We searched for the pressure at which ZnPb2N2 (I4/mmm) had a volume per atom of 15.70 Å³, allowing a deviation of 0.10 Å³. All runs used PBEsol in ABINIT 10.8.3. We restricted ourselves to 0, 2.5, 5 and 10 GPa, because no calculations could be carried out at any other setting.

As a starting point we chose 5 GPa. The result was 16.64 Å³. At this point the value was too high. We knew that pressure lowers the volume per atom, so we chose 10 GPa as the next setting, on the side that this pointed to. It gave 15.73 Å³. This was within the tolerance, so the search stopped here.